We look among 12 films with (11-20) faces that contain sulfur for one whose electron affinity is 3.948 eV, to within 0.060 eV. Each candidate is calculated separately with r2SCAN in the unnamed code. For every candidate, the band gap is available from earlier calculations. They are listed below.

```
candidate	crystal structure	film	band gap (eV)
Sr4Ca6S5F10(11-20)	–	10 Å, Sr at the surface	3.224
ScInS2(11-20)	P6_3/mmc	3.7 Å	2.394
InCdSbS(11-20)	R3m	11.0 Å	1.183
ScTlS2(11-20)	P6_3/mmc	9.3 Å	1.677
Li5Ga5Te8S2(11-20)	–	11 Å, S at the surface	1.147
Pb5Te2Se2S(11-20)	R3m	4.4 Å	1.774
In4CdSb4S(11-20)	R3m	6.8 Å	0.692
MgS2(11-20)	R-3m	15.9 Å	1.400
Zn2SeS(11-20)	P3m1	7.8 Å	2.910
GeSnSeS(11-20)	R3m	4.0 Å	1.375
Zn2Cd3Te3S2(11-20)	R3m	6.4 Å	2.063
Cd3SeS2(11-20)	P-3m1	3.9 Å	1.373
```

Earlier results on films with (11-20) faces that contain sulfur link the two properties. Where the band gap is larger, the electron affinity is mostly smaller, and this guides which candidate to try. Zn2Cd3Te3S2(11-20) first. Its electron affinity is 3.644 eV. The result is below the target, so we move to a smaller band gap. ScTlS2(11-20) has 1.677 eV and gives 2.846 eV. ScTlS2(11-20) went the wrong way, against the rule of thumb. The band gap does not decide everything. We continue. Since that is too low, we pick a crystal with a smaller band gap, namely In4CdSb4S(11-20) at 0.692 eV. It gives 4.268 eV. A linear estimate puts the required band gap at about 0.914 eV. Among the remaining crystals Li5Ga5Te8S2(11-20), at 1.147 eV, is nearest. Its result is 4.241 eV. Too high, so we go to a larger band gap: MgS2(11-20) (1.400 eV), which gives 3.929 eV. That settles it. This crystal is the one looked for.